The task is to find the pressure at which Re3B (Cmcm) has a lattice parameter a of 2.8741 Å, to within 0.0010 Å, using calculations with PBE in GPAW. The set of possible settings is fixed: runs can be made at 0, 4, 8 and 12 GPa, but not at any other value.

We begin with a run at 4 GPa, which gives 2.8923 Å. Our current result is too high, and we know that pressure usually shortens the lattice parameters. This tells us which side of the range to search, and the next run, with 12 GPa, gives 2.8739 Å. The result is within the accepted tolerance, so we can stop. Interpolated between the runs, the setting for exactly 2.8741 Å comes out at around 11.91 GPa.